## Searching among crystals with the Heusler structure for a chosen elastic constant C11

Which of 9 crystals with the Heusler structure has an elastic constant C11 of 412 GPa, within 10 GPa? To answer this, PBEsol calculations are run in VASP on one candidate after another.

Earlier calculations provide the mean nearest-neighbour distance of each candidate, and the table below summarises them.

\begin{tabular}{lr}
\hline
candidate & mean nearest-neighbour distance (Å) \\
\hline
VGaFe2 & 2.444 \\
Ni2PdSn & 2.602 \\
HfInPd2 & 2.814 \\
TaInNi2 & 2.641 \\
NbAlFe2 & 2.532 \\
Li2CdSn & 2.864 \\
TaAlNi2 & 2.563 \\
TaGaNi2 & 2.558 \\
Li2CdSi & 2.709 \\
\hline
\end{tabular}

Earlier results for crystals with the Heusler structure indicate that a larger mean nearest-neighbour distance mostly goes together with a lower elastic constant C11. The choice of candidates was based on this. The search begins with Li2CdSn, for which the calculation gives 48 GPa. As this is below the target, the next candidate is VGaFe2, whose mean nearest-neighbour distance of 2.444 Å is smaller. Its calculation yields 413 GPa. With this result the search is complete: this crystal is the one that was looked for, and it took two runs to find it.